The question is at which strain along [0001] under uniaxial stress the minimum direct gap of Al3GaS6 (R3) reaches 2.05 eV, within 0.01 eV. I answered it with PBEsol calculations in GPAW. The runs are limited to 0, +0.75, +1.5 and +2.25 %.

Starting at 0 %, I got 2.14 eV. Since the first run already used a setting at the end of the range, there was nowhere to go but back. Its value had been too high. I moved to +0.75 %. That run gives 2.07 eV. That step went the right way but not far enough. So I went further, to +2.25 %. It gives 1.95 eV. The results at +0.75 % and +2.25 % bracket the target. The next run was at +1.5 %, in between, and gives 2.01 eV. Between the neighbouring settings +0.75 % and +1.5 %, the result passes through 2.05 eV. Neither of them lands within the tolerance, though. +0.75 % comes closest, with 2.07 eV. If the result changed linearly between them, the target would sit at roughly +1.00 %.